Which of the crystals of space group P3m1 reaches a given Fermi velocity

Which of 13 crystals of space group P3m1 has a Fermi velocity of 2.160 ×10⁵ m/s, within 0.200 ×10⁵ m/s? This is answered by calculating the Fermi velocity of one candidate at a time, with PBE in GPAW 26.7.0. The table below lists the mean nearest-neighbour distance of each candidate, taken from earlier calculations.

| candidate | mean nearest-neighbour distance (Å) |
|---|---|
| HfNbN2 | 2.0567 |
| CdGeBiN | 2.2106 |
| ZnCuO2 | 1.9706 |
| NiIrRu | 2.6072 |
| ZnCuSeS | 2.3336 |
| ZrTaN2 | 2.0450 |
| Al2CuAg | 2.6680 |
| CuAuSnSb | 2.7314 |
| HfTiCN | 2.2112 |
| CuAgIrRu | 2.6589 |
| ZrNbC | 2.2325 |
| TiCrN2 | 1.9488 |
| ZrTaC | 2.2340 |

The choice of candidates is guided by earlier results for crystals of space group P3m1. In these, a larger mean nearest-neighbour distance has mostly come with a higher Fermi velocity.

1. For the first candidate, CuAgIrRu, the calculation gives 4.508 ×10⁵ m/s.
2. The last result is too high, so a crystal with a smaller mean nearest-neighbour distance is next: ZnCuSeS, whose mean nearest-neighbour distance is 2.3336 Å. It gives 3.853 ×10⁵ m/s.
3. That is above the target. The next candidate therefore has a smaller mean nearest-neighbour distance: HfNbN2, at 2.0567 Å, which gives 2.776 ×10⁵ m/s.
4. Too high, so the next choice is ZnCuO2, whose mean nearest-neighbour distance is smaller (1.9706 Å). The result is 2.031 ×10⁵ m/s.

This crystal meets the target of 2.160 ×10⁵ m/s, which ends the search.